## ZnCdSeS (Pmm2): determination of the biaxial strain in the (010) plane required for a specified mean nearest-neighbour distance

The task is to find the biaxial strain in the (010) plane at which the mean nearest-neighbour distance of ZnCdSeS (Pmm2) reaches 2.4680 Å, to within 0.0020 Å. Calculations with Stillinger-Weber in LAMMPS 22 Jul 2025 are used to answer it. Calculations can only be run at the following settings: -1, 0, +1 and +2 %.

The first run, at 0 %, gives 2.4461 Å. The result stands too low, and stretching a crystal usually moves its atoms apart. On that basis +2 % is chosen next and gives 2.4667 Å. This meets the target of 2.4680 Å within tolerance. The search is complete after two runs.